The aim is to find the share of In replaced by Al at which the formation energy of In6SbAs3P2 (Cm) equals -0.35 eV/atom to within 0.01 eV/atom. Calculations were performed with PBEsol in VASP 6.6.1. Within this data set, the setting takes the values 0, 16.7, 66.7, 83.3 and 100 % only.

The initial calculation at 100 % yields -0.40 eV/atom. An end setting was used first and its value is too low. Only one side is left to search, and 66.7 % comes next, with -0.31 eV/atom. A straight line through the last two runs reaches the target at about 81 %. The nearest available setting is 83.3 %, which gives -0.35 eV/atom. The deviation from the target of -0.35 eV/atom is within the tolerance, and the search ends after three runs.